**Setting the strain normal to the plane of BaTiO3 (P4mm) by varying the biaxial strain in the (001) plane**

Our question concerns BaTiO3 (P4mm): which biaxial strain in the (001) plane yields a strain normal to the plane of -0.978 % within 0.300 %? We proceed by running CHGNet 0.3.0+D3(BJ) calculations in the chgnet package. Calculations are available only at -2, -1, +1 and +2 %, so the answer has to be one of these settings.

The first run, at -2 %, gives 2.680 %. +1 % is the next choice: the value is too high, and a crystal that is stretched in a plane usually gets thinner across it. It yields -1.138 %. We have thus reached -0.978 % within the tolerance, and the search finishes here. Interpolation between the calculated points puts the setting for exactly -0.978 % at about +0.87 %.